**Matching a wanted band gap within crystals that contain phosphorus**

Among 14 crystals that contain phosphorus, one with a band gap of 1.49 eV, within 0.07 eV, is sought. Calculations use PBE in VASP, for one candidate at a time. We already know the mean atomic mass of every candidate. The values are listed here.

| candidate | mean atomic mass (u) |
|---|---|
| BaAl2P2 (P6_3/mmc) | 51 |
| SrMg2P2 (P-3m1) | 40 |
| AlGa2P3 (Imm2) | 43 |
| Al2GaAsP2 (Imm2) | 43 |
| La2Be3AsP3 (P-6m2) | 53 |
| RbPb2PBr2 (P-6m2) | 115 |
| In3Sb2P (I-4m2) | 103 |
| MgSnP2 (Ima2) | 51 |
| AlGa3In2As5P (P1) | 73 |
| AlInSbP (R3m) | 74 |
| Al4As3P (P3m1) | 45 |
| CsScPBr (R3m) | 72 |
| Al4InAs2P3 (R3m) | 47 |
| AlGa4P5 (I-4m2) | 46 |

In earlier results for crystals that contain phosphorus, the mean atomic mass and the band gap mostly move in opposite directions. A higher mean atomic mass thus points to a smaller band gap. This guides the choice. The search begins with BaAl2P2, which gives a band gap of 0.00 eV. The value falls short of the target. A lower mean atomic mass is called for. SrMg2P2 has 40 u and gives 1.45 eV. The crystal matches the target within the tolerance. The search ends.